We search 12 films with (110) faces that contain tin for a surface energy of 1.460 J/m², within 0.060 J/m², and calculate the surface energy for one candidate at a time with MACE-MPA-0 in MACE.

From earlier calculations, I already know the mean nearest-neighbour distance of every candidate:

<table>
<tr><th>candidate</th><th>crystal structure</th><th>film</th><th>mean nearest-neighbour distance (Å)</th></tr>
<tr><td>SnSb(110)</td><td>rock salt</td><td>4.3 Å</td><td>2.9199</td></tr>
<tr><td>HfNiSn(110)</td><td>half-Heusler</td><td>4.3 Å</td><td>2.5389</td></tr>
<tr><td>FeRu2Sn(110)</td><td>Heusler</td><td>8.7 Å</td><td>2.6402</td></tr>
<tr><td>SnAs(110)</td><td>rock salt</td><td>8.1 Å</td><td>2.7553</td></tr>
<tr><td>ZrSnS4(110)</td><td>Imma</td><td>7.7 Å</td><td>2.5063</td></tr>
<tr><td>MgNi2Sn(110)</td><td>Heusler</td><td>8.7 Å</td><td>2.6115</td></tr>
<tr><td>Si2Sn(110)</td><td>I4/mmm</td><td>4.7 Å</td><td>2.5993</td></tr>
<tr><td>ZnCo2Sn(110)</td><td>P4/mmm</td><td>6.4 Å</td><td>2.5459</td></tr>
<tr><td>CuSnAs2(110)</td><td>I-42d</td><td>6.2 Å</td><td>2.5038</td></tr>
<tr><td>TiCo2Sn(110)</td><td>Heusler</td><td>4.2 Å</td><td>2.3991</td></tr>
<tr><td>PbSnS2(110)</td><td>Pmc2_1</td><td>14.8 Å</td><td>2.6490</td></tr>
<tr><td>GeSnTe2(110)</td><td>P4/mmm</td><td>6.1 Å</td><td>2.8407</td></tr>
</table>

Earlier results show a trend for films with (110) faces that contain tin. When their mean nearest-neighbour distance is larger, their surface energy is mostly lower, so I let this guide the choice. We start with CuSnAs2(110), whose surface energy comes out at 0.525 J/m². The value falls short of the target. We therefore try TiCo2Sn(110), which has a smaller mean nearest-neighbour distance of 2.3991 Å, and obtain 1.433 J/m². This matches 1.460 J/m² within the tolerance, so the search ends here after two runs.